Among 9 crystals of space group P-6m2 that contain tellurium, the aim was a density of states near the Fermi level of 0.51 states/eV per atom to within 0.02 states/eV per atom. Each candidate was calculated in turn with optB88-vdW in SIESTA 5.4.2.

Earlier calculations had given the mean nearest-neighbour distance for every candidate, as listed below.

| candidate | mean nearest-neighbour distance (Å) |
|---|---|
| ZrSnTe2S2 | 2.8398 |
| TaWTe4 | 2.8004 |
| ZrNbTe2S2 | 2.7328 |
| TiTeSe | 2.7108 |
| ZrVTe2S2 | 2.7044 |
| ZrWTe2S2 | 2.7233 |
| CdSnTe2 | 2.9168 |
| ReWTe4 | 2.7564 |
| NbWTe4 | 2.8033 |

For crystals of space group P-6m2 that contain tellurium, a larger mean nearest-neighbour distance had mostly come with a lower density of states near the Fermi level in earlier results, so the search followed that trend.

1. The density of states near the Fermi level of ReWTe4, the first candidate, was 0.58 states/eV per atom.
2. This was too high, so the next candidate had a larger mean nearest-neighbour distance: TaWTe4, at 2.8004 Å. It gave 0.50 states/eV per atom.

That matched the target of 0.51 states/eV per atom, so the search stopped after two runs.